Calculations with LDA in VASP 6.6.1, done one candidate at a time, are used to find which of 11 crystals that contain germanium has a maximum zone-centre phonon frequency without LO shift of 365.3 cm⁻¹ within 10.0 cm⁻¹.

Below, the mean nearest-neighbour distance of each candidate is given as found in earlier calculations.

```
candidate,mean nearest-neighbour distance (Å)
AlGeTe3 (P-31m),2.59
SrLi2GeS4 (I-42m),2.36
SiGe (R-3m),2.36
Ba2GeO4 (I4/mmm),2.13
SiGe (P6_3mc),2.39
TiSi3Ge4 (P-43m),2.41
GeF2 (fluorite),2.33
GeO2 (P4_2/mnm),1.87
Si2Ge3Sn (I-4m2),2.44
TiGe (P6_3/mmc),2.48
TiGe (zinc blende),2.47
```

Earlier results for crystals that contain germanium show that those with a larger mean nearest-neighbour distance mostly have a lower maximum zone-centre phonon frequency without LO shift. This guides the choice among the candidates.

AlGeTe3 comes first. Its maximum zone-centre phonon frequency without LO shift is 290.6 cm⁻¹. The value is below the target. A candidate with a smaller mean nearest-neighbour distance, TiGe (P6_3/mmc) at 2.48 Å, gives 339.9 cm⁻¹. Joining the two latest results by a straight line points to a mean nearest-neighbour distance of roughly 2.42 Å. TiSi3Ge4, with 2.41 Å, is nearest among those left and yields 367.6 cm⁻¹. After three runs, TiSi3Ge4 is found to meet the target with a result of 367.6 cm⁻¹.